## Identifying one of the crystals that contain zinc with a specified effective electron mass

This entry records a search among 14 crystals that contain zinc for one with an effective electron mass of 0.22 mₑ, to within 0.03 mₑ. Candidates are calculated one after another using r2SCAN in VASP 6.6.1.

Earlier calculations provide the band gap for every candidate, as given in the following table.

| candidate | structure | band gap (eV) |
|---|---|---|
| Mg2Zn3HgS6 | P3m1 | 1.478 |
| Zn4AlGaAg2Se8 | Amm2 | 1.428 |
| ZnAlGaS4 | I-4 | 3.521 |
| Zn3Cd3Te4S2 | Pm | 0.640 |
| Zn4Cd2Se3S3 | Cm | 1.585 |
| Mg4Zn3O7 | C2/m | 2.939 |
| CaZn2O3 | I-4m2 | 1.891 |
| Zn4CdSe3S2 | R3m | 1.788 |
| Zn4CdO5 | I-4m2 | 0.705 |
| Ti2ZnGeO6 | R3 | 1.638 |
| Zn4Cd2Te3S3 | Cm | 1.000 |
| Mg3Zn3Se4S2 | Pmn2_1 | 2.662 |
| Zn3CdSi2Ge2O12 | P1 | 3.248 |
| Mg6Zn2Te7Se | Imm2 | 1.001 |

Previous results for crystals that contain zinc point to a common tendency, namely that a larger band gap mostly accompanies a larger effective electron mass. This informs the choice.

1. The first calculation, for ZnAlGaS4, yielded 0.28 mₑ.
2. The value lies above the target. The next calculation was for Zn3CdSi2Ge2O12, which has a smaller band gap (3.248 eV), and the result was 0.28 mₑ.
3. Too high. Following the rule of thumb, Mg4Zn3O7 was chosen next for its smaller band gap of 2.939 eV, and it gave 0.31 mₑ.
4. The result for Mg4Zn3O7 moved away from the target, contrary to the rule of thumb. The band gap is evidently not the sole factor. The search continues. As the value is too high, the search moved to a smaller band gap, choosing Mg3Zn3Se4S2 (2.662 eV). The calculation gave 0.20 mₑ.

This identifies the crystal in question, and no further candidates were examined.